Calculations with r2SCAN, performed in VASP, were used to establish at which biaxial strain in the (110) plane the volume per atom of W3MoO12 (I4mm) came to 13.7 Å³ within a tolerance of 0.1 Å³. The calculations were restricted to -2, -1, 0, +1 and +2 %, and no other settings were available.

The first run, at 0 %, gave 14.0 Å³.

The current value was too high, and because stretching a crystal usually gives it more volume, the search turned to the side this implied. At −2 % the result was 13.7 Å³.

This met the target of 13.7 Å³ within the tolerance, and no further runs were made.